Runs with PBE+D3(BJ) in Quantum ESPRESSO search for the strain along [100] under uniaxial stress that brings the volume per atom of CdSn5O6 (Cm) to 17.173 Å³, within 0.020 Å³. At -1.5, -0.75, 0, +0.75 and +1.5 % a run is possible, and at no other setting.

Starting at +0.75 % yields 17.451 Å³.
Because stretching a crystal usually gives it more volume, a value that is too high calls for a move toward 0 %. There the result is 17.356 Å³.
By a linear estimate, the target lies near -1.44 %. The next run uses the nearest setting, -1.5 %, and returns 17.173 Å³.
Close enough to 17.173 Å³. The search stops after three runs.